The task is to find, among 10 crystals with the cubic Laves structure, one with a density of 15.5 g/cm³, within 0.5 g/cm³. Candidates are calculated one by one with revTPSS in VASP. Already known for all candidates is the mean atomic mass, listed here:

```
candidate  mean atomic mass (u)
Au2P                     141.64
Au2Bi                    200.97
Au2Pb                    200.38
SrAl2                     47.19
HfCo2                     98.79
CaAl2                     31.35
BaAl2                     63.76
ZrCo2                     69.70
TaCo2                     99.61
CaPt2                    143.41
```

We rely on a trend seen in crystals with the cubic Laves structure. There, the density is mostly higher when the mean atomic mass is higher. The trend applies only to crystals with the cubic Laves structure.

For the first candidate, Au2P, the density is 12.7 g/cm³. This is too low. The next candidate should have a higher mean atomic mass. Au2Pb, at 200.38 u, gives 15.8 g/cm³. This crystal is the one we were looking for. The search ends after two runs.